Finding the biaxial strain in the (0001) plane that gives ScBi2SbTe6 (R3m) its desired density

At which biaxial strain in the (0001) plane does the density of ScBi2SbTe6 (R3m) reach 6.89 g/cm³, within 0.01 g/cm³? Calculations with PET-MAD-S 1.6+D3(BJ) in UPET 0.3.1 are used to answer this question. Within this study, a crystal can be computed at -1.2, 0, +1.2 and +2.4 % only.

Starting at 0 % gives a value of 6.79 g/cm³.
It is well established that stretching a crystal usually lowers its density. As the current result was too low, the setting −1.2 % was the sensible next choice, and it returned 6.89 g/cm³.
That is close enough to the target of 6.89 g/cm³, so the search stops after two runs.